### Maximum zone-centre phonon frequency without LO shift across crystals that contain tin

This entry looks for a maximum zone-centre phonon frequency without LO shift of 727 cm⁻¹, to within 20 cm⁻¹, among 11 crystals that contain tin, calculating one candidate at a time with PET-OMat-S in UPET. Volumes per atom for each candidate, from earlier calculations:

<table>
<tr><th>candidate</th><th>structure</th><th>volume per atom (Å³)</th></tr>
<tr><td>Cs2SnI6</td><td>Fm-3m</td><td>48.73</td></tr>
<tr><td>Rb2CdSnBr6</td><td>P4/mmm</td><td>37.74</td></tr>
<tr><td>Sn3N4</td><td>P31c</td><td>17.38</td></tr>
<tr><td>CoNiSn</td><td>P3m1</td><td>13.84</td></tr>
<tr><td>Ni3Sn2Bi2</td><td>Cm</td><td>19.75</td></tr>
<tr><td>AgPdPt4Sn2</td><td>R3m</td><td>17.16</td></tr>
<tr><td>ScVSn2O6</td><td>P4/mmm</td><td>12.77</td></tr>
<tr><td>Au3Pd4Sn2</td><td>P-3m1</td><td>20.84</td></tr>
<tr><td>InNiCuSn</td><td>Pmm2</td><td>17.78</td></tr>
<tr><td>AgAuPdSn</td><td>Pm</td><td>18.38</td></tr>
<tr><td>Si3Ge2SnN8</td><td>C2</td><td>11.28</td></tr>
</table>

Within crystals that contain tin, earlier results mostly pair a larger volume per atom with a lower maximum zone-centre phonon frequency without LO shift. The selection follows this. The search starts with CoNiSn, whose maximum zone-centre phonon frequency without LO shift comes out at 250 cm⁻¹. Since this falls short, a candidate with a smaller volume per atom is chosen: Si3Ge2SnN8 (11.28 Å³), which returns 922 cm⁻¹. The two most recent results, joined by a straight line, point to a volume per atom of roughly 12.02 Å³. ScVSn2O6, with 12.77 Å³, is the nearest remaining candidate, and its calculation gave 721 cm⁻¹. Close enough to 727 cm⁻¹. This crystal is the one, found after three runs.